A search over crystals of three elements for a set Debye temperature

Which crystal has a Debye temperature of 340.62 K, within 20.00 K? There are 10 crystals of three elements to choose from. We calculate the Debye temperature for one at a time, with SevenNet-0 in SevenNet. Start with what is known. Earlier calculations give the following volumes per atom for the candidates.

| candidate | volume per atom (Å³) |
|---|---|
| Hg2SeS (P-4m2) | 28.93 |
| ZrAlC2 (R-3m) | 11.53 |
| Zr2Hf2O (P4/mmm) | 18.32 |
| LuAl3O6 (R3) | 9.74 |
| Ca3PbF8 (Pm-3m) | 14.86 |
| Fe2CoPt (Pmmm) | 12.30 |
| Cd2TeS (P3m1) | 31.11 |
| CaNbO3 (cubic perovskite) | 13.27 |
| LaAl3Hg (I4mm) | 22.15 |
| TaMo3C4 (Pm-3m) | 10.70 |

What do earlier results tell us? For crystals of three elements, the Debye temperature is mostly lower when the volume per atom is larger. We pick candidates with this in mind. The first candidate is ZrAlC2. Its Debye temperature comes out as 669.92 K. This is too high. So we pick a crystal with a larger volume per atom: Hg2SeS, with 28.93 Å³. It gives 125.06 K. The last two results define a straight line. On it, the target falls at a volume per atom of about 22.05 Å³. LaAl3Hg comes closest, with 22.15 Å³, and gives 170.90 K. Too low. We move to a smaller volume per atom and choose Ca3PbF8 (14.86 Å³). This gives 353.27 K. This is the crystal sought. We found it after four runs.